Calculations with RPBE in SIESTA were used to find the share of Zn replaced by Mg at which Zn2CdO3 (Cm) has a density of 4.074 g/cm³, within 0.080 g/cm³. The accessible settings are restricted to 0, 25, 50, 75 and 100 %.

At 25 %, the first calculation gave 5.252 g/cm³.

Since one run alone gives no direction and the value was too high, a second run followed at 50 %. It yielded 4.847 g/cm³.

A linear estimate from the last two runs places the target near 98 %. We used the nearest available setting, 100 %, and obtained 4.042 g/cm³.

This lies within the tolerance of the target value. No further runs are needed.